# The strain along [100] under uniaxial stress at which AlGa4InN6 (Cm) reaches a given density

The question here is what strain along [100] under uniaxial stress brings the density of AlGa4InN6 (Cm) to 6.012 g/cm³, within 0.004 g/cm³. Runs with LDA in VASP 6.6.1 are used to find it. The data set contains runs for -1, 0, +1 and +2 %, and for no other settings.

The first run, at 0 %, gives 6.036 g/cm³. We know that stretching a crystal usually lowers its density. With the value so far too high, the next run is placed at +1 %. It gives 6.010 g/cm³. The run at +1 % gives 6.010 g/cm³, which meets the target of 6.012 g/cm³. In all, two runs were made. Interpolated between the runs, the point where the value is exactly 6.012 g/cm³ lies at about +0.92 %.